The search covers 9 crystals that contain nickel, looking for a density of 8.243 g/cm³ with a tolerance of 0.200 g/cm³. Each candidate is calculated separately with PBE in GPAW 26.7.0.

The table gives the known mean atomic mass of every candidate.

| candidate | mean atomic mass (u) |
|---|---|
| TiNiSiGe (Pmn2_1) | 51.8 |
| Ni4Si3Ge3 (P-6m2) | 53.7 |
| MnCo2Ni (I4/mmm) | 57.9 |
| CoNi3Si2Ge2 (Pm) | 54.6 |
| La2Ga4FeNi (Amm2) | 83.9 |
| InNiCu (P3m1) | 79.0 |
| NiIrW2 (Pmmm) | 154.6 |
| La2Ni5Cu5 (Amm2) | 74.1 |
| NiWSi (Amm2) | 90.2 |

Among crystals that contain nickel, a higher mean atomic mass mostly goes with a higher density, according to earlier results. The search uses this trend to pick the next candidate.

Calculation starts with NiIrW2, whose density comes out at 17.903 g/cm³. Since the result exceeds the target, the next choice is La2Ni5Cu5, whose mean atomic mass of 74.1 u is lower. It yields 8.144 g/cm³. With this result the crystal sought is found, and no further candidates are examined.